## Screening crystals that contain tin for a desired effective hole mass

The question considered here is which of 8 crystals that contain tin reaches an effective hole mass of 0.75 mₑ to within 0.01 mₑ. Calculations in GPAW 26.7.0 with PBEsol+D3(BJ) address it, candidate by candidate. The calculations were performed on crystal structures that had first been relaxed with PBE+D3(BJ).

Earlier calculations provide the band gap for every candidate. These values are collected below.

| candidate | band gap (eV) |
|---|---|
| Sn3SeS5 (Cm) | 0.951 |
| Sn2SeS3 (Cm) | 0.883 |
| Sn2SeS3 (P3m1) | 0.550 |
| Sn3SeS5 (P3m1) | 0.712 |
| ZnSnO2 (P4/nmm) | 1.213 |
| Sn4SeS7 (P3m1) | 0.510 |
| ZnSnO2 (P4mm) | 1.392 |
| Sn4Se3S5 (P3m1) | 0.504 |

Among crystals that contain tin, a larger band gap has generally been found to accompany a larger effective hole mass in earlier results. The selection of candidates is guided accordingly.

1. The calculation for ZnSnO2 (P4mm), taken first, gives 1.23 mₑ.
2. Since the result exceeds the target, the next candidate is chosen with a smaller band gap. This is Sn3SeS5 (P3m1), with a band gap of 0.712 eV, and its calculation yields 0.54 mₑ.
3. Linear estimation from the two latest results indicates a band gap of about 0.919 eV. Of those remaining, Sn3SeS5 (Cm) (0.951 eV) is the nearest, and it gives 0.75 mₑ.

This crystal is therefore the one that was sought, and the search ends after three runs.